### Screening crystals that contain niobium for a wanted Sommerfeld coefficient

Which of these 10 crystals that contain niobium reaches a Sommerfeld coefficient of 2.85 mJ/(K²·mol of atoms) (within 0.10 mJ/(K²·mol of atoms))? We check one candidate after another with PBEsol+DMFT calculations in w2dynamics. These calculations start from structures that had already been relaxed with r2SCAN. The calculations assume a paramagnet at 600 K. Here is the maximum instantaneous d-shell moment of each candidate, taken from earlier calculations.

```
candidate         max. instantaneous moment of a d shell (μB)
Zr3NbC4 (Cmmm)                                            1.6
ZrNb3N4 (I4/mmm)                                          1.6
Mg2NbO3 (Immm)                                            1.8
NbRh (P4/mmm)                                             1.7
NbNi (Pmma)                                               1.8
YNbN2 (P3m1)                                              1.6
NbO2 (rutile)                                             1.4
Ta3Nb2 (I4/mmm)                                           1.7
Nb2C (P-31m)                                              1.7
Nb3Pd (Cmmm)                                              1.8
```

For crystals that contain niobium, earlier results suggest that the maximum instantaneous d-shell moment and the Sommerfeld coefficient tend to rise together: a larger maximum instantaneous d-shell moment mostly means a larger Sommerfeld coefficient. That guides which candidate to try.

1. First up is YNbN2, with a Sommerfeld coefficient of 0.40 mJ/(K²·mol of atoms).
2. Since that falls short, we go for a larger maximum instantaneous d-shell moment. Mg2NbO3, with a maximum instantaneous d-shell moment of 1.8 μB, gives 2.80 mJ/(K²·mol of atoms).

This is close enough to the target of 2.85 mJ/(K²·mol of atoms), so the search ends with this crystal after two runs.